We searched 12 crystals of space group R3 for one with a band gap of 3.45 eV, within 0.20 eV. Each candidate was calculated in turn with HSE06 in the unnamed plane-wave code.

The candidates and their formation energy, taken from earlier calculations, are given below.

| candidate | formation energy (eV/atom) |
|---|---|
| Mg2GeSnS6 | -0.765 |
| LiTaNbAgO6 | -2.346 |
| Mg2HfGeSe6 | -0.963 |
| LiTa2AgO6 | -2.421 |
| GdGa3O6 | -2.270 |
| TiZn2GeO6 | -2.043 |
| TiZn2PbO6 | -1.749 |
| Mg2GeSnSe6 | -0.637 |
| Mg2TiGeSe6 | -0.893 |
| Zn4Si3GeO12 | -1.993 |
| Y3InO6 | -3.154 |
| Ru8SiGe7 | -0.504 |

Earlier results for crystals of space group R3 show that those with a higher formation energy mostly have a smaller band gap. We used this to guide the choice. The first calculation, for Mg2TiGeSe6, gives 0.43 eV. To raise the result, we chose GdGa3O6, whose formation energy is lower (-2.270 eV/atom). This gives 4.54 eV. A straight line through the last two results points to a formation energy near -1.905 eV/atom. The nearest candidate left is Zn4Si3GeO12 (-1.993 eV/atom), and it gives 5.22 eV. The result for Zn4Si3GeO12 runs against the expected trend. So the formation energy does not fully determine the outcome. To lower the result, we chose Mg2HfGeSe6, whose formation energy is higher (-0.963 eV/atom). This gives 0.65 eV. A linear estimate places the target near a formation energy of -1.594 eV/atom. The closest remaining candidate is TiZn2PbO6, with -1.749 eV/atom, which gives 3.40 eV. This is the crystal that was sought.